Selecting a crystal from the crystals of four elements by its longitudinal speed of sound

We sought which of 13 crystals of four elements has a longitudinal speed of sound of 6.64 km/s, within 0.20 km/s, calculating the longitudinal speed of sound one candidate at a time with PET-OMat-S in UPET.

The previously known mean atomic masses of the candidates are collected in the following table.

<table>
<tr><th>candidate</th><th>structure</th><th>mean atomic mass (u)</th></tr>
<tr><td>TaMoCN</td><td>Pmm2</td><td>76</td></tr>
<tr><td>PtIrWMo</td><td>Pmm2</td><td>167</td></tr>
<tr><td>Mn2FeCuSb2</td><td>R3m</td><td>79</td></tr>
<tr><td>Cd8TeSe4S3</td><td>R3m</td><td>90</td></tr>
<tr><td>ZnCdW2Se8</td><td>P2</td><td>98</td></tr>
<tr><td>Al4CoPtRu2</td><td>P4/mmm</td><td>71</td></tr>
<tr><td>Si5SnPbC5</td><td>P3</td><td>44</td></tr>
<tr><td>MgAl4As4Se</td><td>R3m</td><td>51</td></tr>
<tr><td>MnCr2Ni2Pt3</td><td>Cmmm</td><td>108</td></tr>
<tr><td>ZrHf2TiN4</td><td>P2/m</td><td>69</td></tr>
<tr><td>NaLi3Ge8N12</td><td>Cm</td><td>33</td></tr>
<tr><td>Ta4Nb2CN2</td><td>C2</td><td>106</td></tr>
<tr><td>Y2ScAlN4</td><td>R-3m</td><td>38</td></tr>
</table>

In earlier results for crystals of four elements, crystals with a higher mean atomic mass mostly had a lower longitudinal speed of sound, which guides the selection here.

A first calculation for Mn2FeCuSb2 gives 4.40 km/s.

As the result is too low, NaLi3Ge8N12 was taken next because of its lower mean atomic mass, 33 u, and it gives 7.07 km/s.

On a linear estimate, the target should be met at a mean atomic mass near 40 u. Y2ScAlN4, with a mean atomic mass of 38 u, is the nearest of the remaining crystals and gives 7.67 km/s.

The value for Y2ScAlN4 departs further from the target, against the expected trend, so the mean atomic mass is evidently not the only factor. With the result above the target, we turned to ZrHf2TiN4, whose mean atomic mass of 69 u is higher, and found 6.52 km/s.

With this result, the search has found the crystal it was looking for, after four runs.